**The minimum direct gap of crystals of two elements: a targeted search**

This page records a search among 8 crystals of two elements for a minimum direct gap of 6.71 eV (tolerance 0.20 eV). Each candidate was calculated individually with vdW-DF-cx as implemented in SIESTA. All calculations start from structures relaxed with PBE. The mean atomic mass is available for all candidates and is tabulated here.

| candidate | mean atomic mass (u) |
|---|---|
| Si2Ge (C2/m) | 43 |
| AlN (wurtzite) | 20 |
| SnO2 (C222_1) | 50 |
| HfO2 (P2_1/c) | 70 |
| CO2 (C222_1) | 15 |
| SiO2 (C222_1) | 20 |
| GeO2 (C222_1) | 35 |
| In2O3 (Pbcn) | 56 |

Earlier results for crystals of two elements show that those with a higher mean atomic mass mostly have a smaller minimum direct gap. This tendency guides the choice of the next candidate.

1. Starting with SnO2, the result is 1.94 eV.
2. The next candidate is CO2, selected for its lower mean atomic mass of 15 u, since the previous value was too low. Its result is 6.78 eV.

With 6.78 eV, CO2 reaches the target of 6.71 eV after two runs.